The target was a volume per atom of 18.48 Å³, with a tolerance of 0.60 Å³, and the candidates were 11 crystals of space group Cmme. Each run used PBE in Quantum ESPRESSO 7.5 and covered a single candidate.

The mean atomic mass of each candidate was already known and was listed in the table below.

```
candidate  mean atomic mass (u)
Cd3BiP                    115.4
InCuO                      64.8
CoRu                       80.0
FeCo                       57.4
BaNi2AsP                   72.1
Cd3SbP                     98.0
Pb2ClOF                    97.0
Al2CoCu                    44.1
CuAgO                      62.5
Cd3AsP                     88.6
TaNb                      136.9
```

For crystals of space group Cmme, earlier results indicated that a higher mean atomic mass mostly went with a larger volume per atom. We used this to choose among the candidates. For the first candidate, Cd3SbP, the calculation gave 27.51 Å³. Being too high, the result led to the choice of FeCo, a crystal with a lower mean atomic mass of 57.4 u, which yielded 11.43 Å³. From the last two results, a linear estimate gave a mean atomic mass of about 75.2 u. Of those not yet calculated, BaNi2AsP was nearest at 72.1 u. It gave 19.53 Å³. Treating the last two results as lying on a straight line suggested a mean atomic mass of about 70.2 u, so InCuO, with 64.8 u, was calculated next, yielding 18.54 Å³. With the value inside the tolerance around the target of 18.48 Å³, this crystal was the answer, found after four runs.